To find the biaxial strain in the (110) plane that gives Si (diamond) a volume per atom of 19.589 Å³ (within 0.040 Å³), I ran a series of spline MEAM calculations in LAMMPS. The set of settings is fixed at -1.6, -0.8, 0, +0.8 and +1.6 %, and runs outside that set are not possible.

Starting at +1.6 %, the calculation gives 20.381 Å³. So far the result is too high, and because stretching a crystal usually gives it more volume, the search moves to 0 %. That run gives 20.026 Å³. From a straight line through the two most recent results, the target should be at about -1.97 %. The run at -1.6 %, as close as possible to that, gives 19.596 Å³. That counts as a match for the target, and the search is finished after three runs.